Among 11 crystals that contain arsenic, one with a minimum direct gap of 0.72 eV, within 0.04 eV, was sought. Candidates were calculated one after another with r2SCAN in VASP. The formation energy of each candidate was known from earlier calculations and is listed below.

| candidate | formation energy (eV/atom) |
|---|---|
| GaIn2SbAs2 (Imm2) | -0.342 |
| AlGa2SbAs2 (I-4m2) | -0.406 |
| Ga3As2P (Cmc2_1) | -0.466 |
| In5As4P (Imm2) | -0.386 |
| Al4SbAs3 (P-43m) | -0.506 |
| Ga4SbAs3 (Cm) | -0.364 |
| GeAs2Te2S2 (Cm) | 0.001 |
| ScAsO4 (Cmmm) | -2.362 |
| Al5SbAs2P2 (Imm2) | -0.563 |
| Ga3AlAs4 (P3m1) | -0.491 |
| Mg3Zn3As4 (P-42m) | -0.320 |

Among crystals that contain arsenic, a higher formation energy had mostly gone with a smaller minimum direct gap in earlier results. The search used this as a guide, within crystals that contain arsenic only.

Candidate 1, Al5SbAs2P2, gave a minimum direct gap of 1.35 eV.

The result lay above the target. The next candidate, GeAs2Te2S2, had a higher formation energy (0.001 eV/atom) and gave 0.35 eV.

A straight line through the last two results put the target at a formation energy of about -0.208 eV/atom. Of the remaining candidates, Mg3Zn3As4 came nearest (-0.320 eV/atom) and gave 0.39 eV.

Below target, so the search moved to a lower formation energy: Ga3AlAs4 (-0.491 eV/atom) gave 1.08 eV.

A straight line through the two latest results set the target near a formation energy of -0.402 eV/atom, so AlGa2SbAs2, at -0.406 eV/atom, was calculated next. It gave 0.69 eV.

It matched 0.72 eV within the tolerance, which identified it as the crystal looked for. The search took five runs.